The aim is a maximum zone-centre phonon frequency without LO shift of 1224.25 cm⁻¹, within 20.00 cm⁻¹, among 9 crystals of space group R-3. Each candidate gets its own SevenNet-0 calculation in SevenNet.

Mean nearest-neighbour distances for each candidate, from earlier calculations:

```
candidate  mean nearest-neighbour distance (Å)
CsAuC2N2                                 1.661
ZrCuO3                                   2.058
SiPbB2O6                                 1.549
La2ZrPbO6                                2.225
TaSn2BiO6                                2.127
GePbB2O6                                 1.560
Ba2LaRuO6                                2.195
SnPbB2O6                                 1.577
CuSnO3                                   2.056
```

Guiding the choice: in earlier results for crystals of space group R-3, those with a larger mean nearest-neighbour distance mostly had a lower maximum zone-centre phonon frequency without LO shift.

For CuSnO3, the first candidate, the calculated maximum zone-centre phonon frequency without LO shift is 523.69 cm⁻¹.

Since this falls short, a candidate with a smaller mean nearest-neighbour distance is chosen: SnPbB2O6 (1.577 Å), which returns 1145.29 cm⁻¹.

Too low. Next is SiPbB2O6, which has a smaller mean nearest-neighbour distance (1.549 Å), giving 1220.16 cm⁻¹.

That matches the target within tolerance, and the search ends with this crystal.